The aim is to find which of 11 crystals of space group R3m that contain nitrogen has a band gap of 0.996 eV, within 0.200 eV. The band gap is calculated with r2SCAN+rVV10 in VASP, one candidate at a time.

The table below gives the volume per atom of each candidate, taken from earlier calculations.

```
candidate  volume per atom (Å³)
ScBN2                      10.0
GaAuIN                     21.1
ZnSnN2                     13.5
ScGaN2                     12.9
YScN2                      16.3
MgZnBrN                    14.9
ScAlN2                     12.4
BN                          8.7
NaCNO                      13.4
AlGaSbN                    18.5
ScInN2                     15.0
```

Earlier results for crystals of space group R3m that contain nitrogen show that those with a larger volume per atom mostly have a smaller band gap. This trend guides the choice of the next candidate.

We begin with NaCNO, for which the calculation gives 4.935 eV.

To bring the value down toward the target, we move to a larger volume per atom with AlGaSbN, whose volume per atom is 18.5 Å³. Its result is 0.000 eV.

A straight line through the last two results puts the target at a volume per atom of about 17.5 Å³. Of the candidates left, YScN2 (16.3 Å³) comes nearest, and it gave 2.548 eV.

What the results and the search rule suggest is a crystal with a volume per atom from 16.3 Å³ to 18.5 Å³. No candidate that has not yet been tried lies in that interval. The search is therefore closed after three runs without a match, and the closest value reached was that of AlGaSbN, at 0.000 eV.